Target: a mean nearest-neighbour distance of 2.167 Å ± 0.002 Å for Nb2CN (Pm). Setting varied: biaxial strain in the (100) plane. Method: r2SCAN in the unnamed code. Runs are available only at -3, -2, -1 and 0 %.

A first calculation at 0 % yields 2.186 Å.

The result so far is too high. Since stretching a crystal usually moves its atoms apart, the next run uses -2 %, which gives 2.166 Å. The value falls inside the tolerance, and the search ends here.